# A search for a set bulk modulus across crystals of space group R3

The task is to find which of 12 crystals of space group R3 has a bulk modulus of 112.8 GPa, within 4.0 GPa. We calculate the bulk modulus one candidate at a time with SevenNet-l3i5+D3(BJ) in SevenNet.

We already know the volume per atom of each candidate from earlier calculations, listed here.

| candidate | volume per atom (Å³) |
|---|---|
| LuAlGa2S6 | 19.03 |
| La3ScO6 | 15.59 |
| Al5GaN6 | 10.58 |
| La5AlO9 | 15.67 |
| MgTi2NiO6 | 10.25 |
| Mg2TiGeO6 | 10.10 |
| NaLiNbSbO6 | 11.31 |
| MgHf2CdO6 | 12.29 |
| Mg2TiSiO6 | 9.57 |
| ScAlGa2S6 | 18.39 |
| Y2ScInO6 | 13.37 |
| ZnCdGe2O6 | 10.26 |

Earlier results for crystals of space group R3 show that a larger volume per atom mostly goes with a lower bulk modulus. This guides the choice of the next candidate.

Starting with LuAlGa2S6, we obtain 87.1 GPa.

That is too low, so the next candidate has a smaller volume per atom: La5AlO9, at 15.67 Å³. It gives 101.2 GPa.

From the last two results, a linear estimate gives a volume per atom of about 12.91 Å³. The closest candidate left is Y2ScInO6 (13.37 Å³), which gives 148.6 GPa.

The linear estimate from the last two results points to a volume per atom near 15.11 Å³. We take La3ScO6 (15.59 Å³), the nearest of those left, and get 113.0 GPa.

That value meets the target, which identifies this crystal and ends the search.